We want to find the pressure at which Al2GaSb2As (Imm2) has a minimum direct gap of 0.78 eV, with a tolerance of 0.01 eV. To do this, we run PBEsol calculations in VASP at several settings. The available settings are 0, 1.5, 3, 4.5 and 6 GPa. Any answer therefore has to be one of these values.

To start, we try 0 GPa, which gives 0.51 eV. With the starting setting at one extreme and its result too low, the remaining options all lay in one direction. Following that direction, 1.5 GPa was run next and gave 0.60 eV. Assuming the result changes linearly through the last two runs, the target lies at about 4.5 GPa. Using the nearest possible setting, 4.5 GPa, we obtain 0.73 eV. A straight line through the last two runs reaches the target at about 5.7 GPa. The nearest available setting is 6 GPa, which gives 0.77 eV. This result meets the target within the tolerance, so we stopped the search at this point.